For NaMgAs (P4/nmm), which biaxial strain in the (001) plane gives a minimum direct gap of 1.01 eV, within 0.01 eV? I find out by running LDA calculations in GPAW 26.7.0. Keep in mind that the calculations cover just -2, -1, 0, +1 and +2 %. Values in between were not computed.

I start at 0 % and get 1.08 eV. Since the result is too high and one run shows no direction, I add a run at +1 %. It gives 1.05 eV. The linear estimate from the last two runs is about +2.3 %. I use +2 %, the nearest available setting, which gives 1.02 eV. That is close enough to 1.01 eV, and the search ends.

I summarize the runs described so far in this table, keeping the order in which they were done.

| strain (%) | minimum direct gap (eV) |
|---|---|
| 0 | 1.08 |
| 1 | 1.05 |
| 2 | 1.02 |